The task is to find the biaxial strain in the plane normal to [001] that gives TiSi2 (Fddd) a pressure of 14.2 GPa. The result may differ from the target by 1.0 GPa. Each run uses PBE in the unnamed plane-wave code. The available settings are limited to -4.81, -2.91, -0.52, +0.9, +2.23, +3.24, +3.56 and +4.91 %.

A first calculation at +0.9 % yields −1.8 GPa.
The current value is too low. From physics, stretching a crystal lowers the pressure in it. The search therefore moves to −0.52 %. This run gives 1.2 GPa.
The last two runs define a straight line. That line meets the target at about −6.67 %. The next run is at the nearest available setting, −4.81 %, and gives 13.7 GPa.
This is within the tolerance of the target. The search stops here.